Which of 9 crystals of three elements has a band gap of 0.60 eV, within 0.03 eV? The band gap is calculated with PBE+D3 in SIESTA 5.4.2, one candidate at a time. The formation energy of each candidate is known from earlier calculations, as listed below.

| candidate | formation energy (eV/atom) |
|---|---|
| In3BP4 (P-43m) | −0.110 |
| Al2SbAs (P3m1) | −0.295 |
| AlGa3Sb4 (P-43m) | −0.171 |
| Ga3In2N5 (C2) | −0.405 |
| GaIn3P4 (P-43m) | −0.283 |
| Cd5Hg3Te8 (Cm) | −0.274 |
| ZnIn2S4 (R3m) | −0.704 |
| Ag2BrCl (P4/nmm) | −0.562 |
| LaGaO3 (R-3c) | −2.783 |

Guiding the choice is a trend from earlier results for crystals of three elements: those with a higher formation energy mostly have a smaller band gap. Starting with Ag2BrCl gives 0.91 eV. Too high. Turning to a higher formation energy, the next candidate is Al2SbAs (−0.295 eV/atom), which gives 0.58 eV. This crystal is the one sought, matching 0.60 eV. The search ends after two runs.